Runs at different values of the pressure were performed with PET-OMAD-S in UPET in order to bring the lattice parameter c of ZnPb2N2 (I4/mmm) to 11.6492 Å, within 0.0090 Å. The set of settings for which runs are possible is limited to 0, 2.5, 5 and 10 GPa.

The initial run is performed at 0 GPa and gives 11.7594 Å. Because pressure usually shortens the lattice parameters, and the current value is too high, the search was moved to 2.5 GPa. There, 11.6997 Å was obtained. The last two runs define a straight line that meets the target near 4.6 GPa. The closest setting that can be used is 5 GPa, which gives 11.6464 Å. This result meets the target within the tolerance. The search was accordingly concluded, three runs having been made in all.

The runs are summarized below in chronological order.

| pressure (GPa) | c (Å) |
|---|---|
| 0 | 11.7594 |
| 2.5 | 11.6997 |
| 5 | 11.6464 |